**NaNO2 (Imm2): setting the lattice parameter c with the share of N replaced by P**

Using PBEsol in GPAW 26.7.0, we look for the share of N replaced by P that brings the lattice parameter c of NaNO2 (Imm2) to 6.03 Å, with a tolerance of 0.03 Å. The available settings are limited to 0, 33.3, 66.7 and 100 %.

The first calculation is done at 33.3 %. It comes out at 5.79 Å.

Too low so far. To see which way the value moves, we make a second run at 66.7 %, which gives 6.01 Å. The result is close enough to the target, so we are done after two runs.